In search of the right strain along [100] under uniaxial stress: the transverse strain of CeHf3Si4 (Pm)

At which strain along [100] under uniaxial stress does the transverse strain of CeHf3Si4 (Pm) reach −0.139 %, within 0.030 %? Calculations with PBEsol in VASP are used to answer this question. Within this study, a crystal can be computed at -1, -0.5, +0.5 and +1 % only.

The search begins at −1 %, where the result is 0.266 %.

It is well established that a crystal that is stretched in one direction usually shrinks across it. As the current result was too high, the setting +0.5 % was the sensible next choice, and it returned −0.130 %.

The value is acceptably close to −0.139 %, and no further runs are required.